Candidates come from a set of 13 crystals of space group R3m, and r2SCAN calculations in the unnamed code give the basal-plane lattice thermal conductivity at 300 K of each in turn until one reaches 145 W/(m K), within 10 W/(m K). Below, each candidate appears with its known mean atomic mass.

```json
[
  {"candidate": "B5SbAs3P", "mean atomic mass (u)": 43},
  {"candidate": "Zn2CdHgS4", "mean atomic mass (u)": 72},
  {"candidate": "AlGa3InN5", "mean atomic mass (u)": 42},
  {"candidate": "CuGeAsSe", "mean atomic mass (u)": 73},
  {"candidate": "Al5Sb3P2", "mean atomic mass (u)": 56},
  {"candidate": "Ga3AlN4", "mean atomic mass (u)": 37},
  {"candidate": "AlIn4As2P3", "mean atomic mass (u)": 73},
  {"candidate": "Al2Ga3N5", "mean atomic mass (u)": 33},
  {"candidate": "Cd5TeSeS3", "mean atomic mass (u)": 86},
  {"candidate": "Ga4SbAs2P", "mean atomic mass (u)": 73},
  {"candidate": "Ga3In2As2P3", "mean atomic mass (u)": 68},
  {"candidate": "AlN", "mean atomic mass (u)": 20},
  {"candidate": "AlGa4As2P3", "mean atomic mass (u)": 55}
]
```

The choice follows a trend in earlier results for crystals of space group R3m: where the mean atomic mass is higher, the basal-plane lattice thermal conductivity at 300 K is mostly lower. The search begins with AlGa3InN5. Its basal-plane lattice thermal conductivity at 300 K comes out at 87 W/(m K). Since the value is too low, the next choice is Ga3AlN4, with a lower mean atomic mass of 37 u. The calculation returns 148 W/(m K). That identifies the crystal in question, which ends the search after two runs.